**Tuning the formation energy of ZnCd3Se4 (Pmm2) through the share of Se replaced by S**

The aim of this part of the work was to locate the share of Se replaced by S for which the formation energy of ZnCd3Se4 (Pmm2) equals -0.57 eV/atom within a tolerance of 0.01 eV/atom. The calculations were carried out with PET-OMat-S+D3(BJ) in UPET. Since runs are possible only at 0, 25, 50, 75 and 100 %, the answer is restricted to these values.

The first calculation, at 75 %, gives -0.68 eV/atom. With the value below the target and only one run available, we probed the dependence with a calculation at 50 %, which gives -0.64 eV/atom. A straight line through the last two results reaches the target at about 6 %. The nearest available setting is 0 %, which gives -0.57 eV/atom. This is close enough to the target of -0.57 eV/atom to fall within the tolerance, which ended the search.